This page records a search for the biaxial strain in the (001) plane that gives SiO2 (rutile) a band gap of 7.421 eV, within 0.050 eV. All runs were made with HSE06@PBE in GPAW. The calculations were done on structures that had previously been relaxed with PBE. Runs may be carried out at -3, -1.5, 0, +1.5 and +3 %, and at no other settings.

The first run is made at +3 %, and 6.726 eV is obtained. Too low a value was returned by the first run, made at an extreme setting. This left settings on a single side, of which 0 % was taken next. It gave 7.158 eV. From a straight line through the last two results, the target is expected near -1.8 %. The run is made at -1.5 % and gives 7.418 eV. This result is accepted, as it falls within the tolerance of the target. The search required three runs.